At what biaxial strain in the (001) plane is the density of CoSn2 (I4/mcm) equal to 9.071 g/cm³, within 0.030 g/cm³? PBEsol calculations in the unnamed plane-wave code give the answer. The search is limited to -1.5, 0, +1.5 and +3 %, as runs at other settings are not possible.

A run at 0 % yields 9.249 g/cm³. The value so far is too high. Since stretching a crystal usually lowers its density, the next setting is +3 %. It gives 8.864 g/cm³. The last two results, joined by a straight line, hit the target at about +1.4 %. A run at +1.5 %, the nearest setting, gives 9.057 g/cm³. Close enough to the target. Search finished after three runs.

The table gives every run from this text in the order it was made.

| strain (%) | density (g/cm³) |
|---|---|
| 0 | 9.249 |
| 3 | 8.864 |
| 1.5 | 9.057 |